### Silicon vacancies: search by defect formation energy

This search goes through 13 silicon vacancies until one reaches a defect formation energy of 6.2 eV within 0.5 eV. Calculations use MACE-MPA-0 in MACE, one candidate at a time. The outward shift of the neighbours of each candidate is known from earlier calculations:

\begin{tabular}{lrrr}
\hline
candidate & crystal structure & defect & mean outward shift of neighbours (Å) \\
\hline
SiGe3 & P-6m2 & Si vacancy, cell of 31 atoms & -0.262 \\
Si3Ge2 & R-3m & Si vacancy (site 2 of 3), cell of 29 atoms & -0.540 \\
SrAg2Si2 & I4/mmm & Si vacancy, cell of 24 atoms & 0.077 \\
Si3Sn2 & R3m & Si vacancy (site 1 of 6), cell of 29 atoms & -0.490 \\
ZrTiPt2Si4 & Pm & Si vacancy (site 1 of 4), cell of 31 atoms & -0.037 \\
LuScSi2O7 & C2 & Si vacancy, cell of 32 atoms & 0.123 \\
TaSi2 & P6\_222 & Si vacancy, cell of 26 atoms & -0.028 \\
SiGe2Sn & P-4m2 & Si vacancy, cell of 31 atoms & -0.326 \\
NiSi3P4 & I-42m & Si vacancy (site 1 of 2), cell of 31 atoms & -0.178 \\
Si2GeN4 & Imma & Si vacancy (4-fold site), cell of 55 atoms & 0.206 \\
Si3GeO8 & Pmmm & Si vacancy (site 3 of 3), cell of 35 atoms & 0.141 \\
TaAlSiC & R3m & Si vacancy, cell of 27 atoms & -0.119 \\
NbWSi4 & Cmmm & Si vacancy (next to 3 Nb, 5 Si and 2 W), cell of 35 atoms & -0.015 \\
\hline
\end{tabular}

The choice of candidate follows a trend seen in earlier results for silicon vacancies: a larger outward shift of the neighbours mostly comes with a higher defect formation energy.

Starting with the Si vacancy in SrAg2Si2, we obtain a defect formation energy of 1.2 eV. Since the value is too low, we choose the Si vacancy in Si2GeN4, whose outward shift of the neighbours is larger at 0.206 Å. The result is 6.4 eV. This crystal meets the target of 6.2 eV within tolerance, so the search stops.